We want to find the isotropic strain at which ZrSe2 (CdI2 type) has a pressure of 3.5 GPa, to within 0.3 GPa. The calculations use PBE+D3(BJ) in the unnamed plane-wave code. Calculations can be done at -3, -2.5, -2, -1.5, -0.5, +0.5, +1, +1.5, +2, +2.5 and +3 % and at no other settings.

Our first calculation is at −2 %, and it gives 2.7 GPa.

So far the result is too low. We know that compressing the lattice raises the pressure. That points us to −2.5 %, and this run gives 3.5 GPa.

This is within the tolerance, and no further runs are needed.